This search looked for the biaxial strain in the (001) plane that brought the band gap of Na2S (antifluorite) to 2.51 eV, with a tolerance of 0.01 eV, using PBEsol in VASP. The workflow allowed runs at -2, -1, 0, +1 and +2 % and at no other settings.

The first run, at 0 %, gave 2.44 eV. The value was below the target. Since one run gave no direction, a second run followed at +1 %, giving 2.37 eV. From the last two runs, a linear estimate placed the target near -1.0 %. The nearest available setting, -1 %, gave 2.47 eV. Following a straight line through the last two points, the target was expected at about -1.8 %. The next run, at -2 %, gave 2.50 eV. With the result within the tolerance around the target of 2.51 eV, the search was complete after four runs.